Selecting from crystals of space group Pm that contain nitrogen by longitudinal speed of sound

We now ask which of 14 crystals of space group Pm that contain nitrogen has a longitudinal speed of sound of 9.978 km/s, within 0.200 km/s, calculating the longitudinal speed of sound for one candidate at a time with PET-OMAD-S in UPET. As a guide, the following table gives the known mean atomic mass of each candidate.

```
candidate	mean atomic mass (u)
Ta2WCN2	98
TiTaNbCN2	60
Ga5InAs4N2	66
AlIn5Sb4N2	93
Zr3Si2GeN8	37
Sc4AlGa3N8	33
TaNbW2C2N2	87
ZnGa2SnN4	47
Al3Ga2B3N8	23
TaNbN2	75
Sc4Al3GaN8	28
Al2Ga2PN3	33
ZnIn2SnN4	59
ZnAl2SnN4	37
```

Since earlier results for crystals of space group Pm that contain nitrogen mostly pair a higher mean atomic mass with a lower longitudinal speed of sound, we can use the mean atomic mass to steer the search among these candidates.

Beginning with Zr3Si2GeN8, we find a longitudinal speed of sound of 5.773 km/s. As the last result is too low, we pick Al3Ga2B3N8, whose mean atomic mass of 23 u is lower, and find 9.929 km/s. Since this is within the tolerance of the target, this crystal is the one we were looking for.